Strain along [0001] under uniaxial stress at which LiNbO2 (P6_3/mmc) attains the wanted volume per atom

For LiNbO2 (P6_3/mmc), the strain along [0001] under uniaxial stress giving a volume per atom of 9.302 Å³ within 0.010 Å³ is located with PBEsol calculations in VASP. Only -3.6, -2.4, -1.2 and 0 % are supported as settings for new runs.

At −2.4 %, a value of 9.215 Å³ is obtained.

It is known that stretching a crystal usually gives it more volume. With the current value too low, 0 % was therefore chosen next, and 9.402 Å³ was obtained.

The linear estimate based on the last two runs is −1.3 %. Taking the nearest available setting, −1.2 %, yields 9.307 Å³.

Since the target is reached within the tolerance, the search is complete.